At which pressure does the lattice parameter a of HfTi2O6 (C222) reach 5.7648 Å, within 0.0070 Å? This section answers the question with PET-MAD-S 1.6 calculations in UPET 0.3.1. You may choose only among 0, 1, 2 and 4 GPa, since no other settings can be run.

As a starting point, we take 0 GPa. The result is 5.8005 Å. We know that pressure usually shortens the lattice parameters. With the current value too high, this points to 2 GPa as the next setting, which gives 5.7357 Å. If we draw a straight line through the last two results, it meets the target at roughly 1.1 GPa. We use the closest setting, 1 GPa, and obtain 5.7687 Å. This meets the tolerance, and the search finishes.